Finding the biaxial strain in the (001) plane that gives Mn3Zn4Fe (P4/mmm) a chosen density

The question is this. At what biaxial strain in the (001) plane does the density of Mn3Zn4Fe (P4/mmm) reach 7.898 g/cm³, within 0.006 g/cm³? We answer it with PBEsol calculations in GPAW 26.7.0. Runs are only possible at 0, +1, +2 and +3 %.

We start at +3 %. The result is 7.863 g/cm³. The current value is too low. It is known that stretching a crystal usually lowers its density. This points towards +1 %, which gives 7.939 g/cm³. A linear estimate from the last two points puts the target near +2.1 %. We run at +2 %, the closest setting on offer, and get 7.900 g/cm³. That is close enough to 7.898 g/cm³. The search stops after three runs.